### Finding the biaxial strain in the (001) plane at which PtO2 (Pnnm) reaches a target in-plane stress

For PtO2 (Pnnm), we searched for the biaxial strain in the (001) plane yielding an in-plane stress of -3.77 GPa within 0.80 GPa, with each run calculated at the PET-OMat-S level in UPET. Runs can be carried out only at -2.4, -1.2, +1.2 and +2.4 %, with no intermediate settings.

Starting at +2.4 %, we obtain 7.10 GPa. So far the value is too high. It is known that more stretching needs more tensile stress, and the search therefore continues with -1.2 %, for which we obtain -4.25 GPa. With this result inside the tolerance, the search stops, having taken two runs in total.